**Screening films that contain platinum by surface energy**

This search uses PBEsol in the unnamed plane-wave code to calculate the surface energy of 13 films that contain platinum, one at a time, until one comes to 2.04 J/m² within 0.06 J/m². Here is the mean nearest-neighbour distance for each candidate, taken from earlier calculations.

```
candidate        crystal structure    film  mean nearest-neighbour distance (Å)
Pt2Sn3(0001)              P6_3/mmc  19.5 Å                                 2.72
Mn2PtRuP2(100)              Pmn2_1   5.4 Å                                 2.33
MnPt3(111)              Cu3Au type   4.5 Å                                 2.69
Cs2PtBr6(110)                Fm-3m   7.5 Å                                 2.72
NiPtMo(100)                   Imm2   6.7 Å                                 2.53
HfPtSi2(010)                Pmn2_1   5.7 Å                                 2.48
CoCuPt2(110)                  Pmmm   8.6 Å                                 2.56
Cu4Ag3Pt(11-20)                R3m   6.8 Å                                 2.54
Sc4GaPt3(11-20)               R-3m   6.9 Å                                 2.72
Pt2Bi3Sb(0001)                 R-3   7.9 Å                                 2.82
BaPt4Si4(001)                 I4/m   9.2 Å                                 2.48
PdPt2Sn6(10-10)              P-3m1   3.9 Å                                 2.67
Cu4Pt(001)                    Immm  19.5 Å                                 2.50
```

In earlier results for films that contain platinum, a lower surface energy mostly came with a larger mean nearest-neighbour distance, so the mean nearest-neighbour distance serves as a guide. We start with Pt2Sn3(0001). Its surface energy comes out at 0.89 J/m². Too low, so the next pick has a smaller mean nearest-neighbour distance. That is Cu4Pt(001), at 2.50 Å, and it comes out at 2.05 J/m². That matches 2.04 J/m² closely enough, so this crystal is the one.